Among 10 crystals that contain indium, we search for one whose maximum zone-centre phonon frequency without LO shift equals 185 cm⁻¹ to within 20 cm⁻¹. Each candidate is calculated in turn with SevenNet-0 in SevenNet. Each candidate's volume per atom is known from earlier calculations. These values are shown below.

```
candidate,structure,volume per atom (Å³)
In3Cu2Au2Sn,Pmm2,20.175
HfIn2GeO7,Cm,14.518
La4InSnPb4,P4/m,32.139
LaInCu2O4,C2/m,16.305
InCuO,Aem2,17.175
In4Ni6AuPd,Pmm2,16.653
In2SbP,P4/mmm,24.961
Sc6GaInN8,C2/m,11.489
In2Cu3Bi,Amm2,20.306
In3SbAs2,Cm,31.824
```

Within crystals that contain indium, earlier results link a larger volume per atom to a lower maximum zone-centre phonon frequency without LO shift in most cases, which offers a guide for the search.

For HfIn2GeO7, the first candidate, the calculated maximum zone-centre phonon frequency without LO shift is 909 cm⁻¹. As the value is too high, the next candidate should have a larger volume per atom. For La4InSnPb4, with 32.139 Å³, the calculation gives 110 cm⁻¹. A straight line through the last two results puts the target at a volume per atom of about 30.485 Å³. Among the remaining candidates, In3SbAs2 comes nearest, at 31.824 Å³, and it gives 196 cm⁻¹. That crystal meets the target within the tolerance, so the search concludes here, having taken three runs.